For NbSiC2 (P6_3mc), which pressure brings the volume per atom to 12.05 Å³, give or take 0.05 Å³? We find out by running r2SCAN in the unnamed code. In this set of calculations, runs are possible at 0, 5, 10 and 20 GPa and nowhere in between.

Our first calculation is at 10 GPa, and it gives 11.78 Å³.

So far the result is too low. We know that pressure lowers the volume per atom. That points us to 0 GPa, and this run gives 12.33 Å³.

The last two runs, joined by a straight line, point to roughly 5.1 GPa. We take 5 GPa, the nearest option, which gives 12.04 Å³.

That is within the tolerance, so the search ends here after three runs.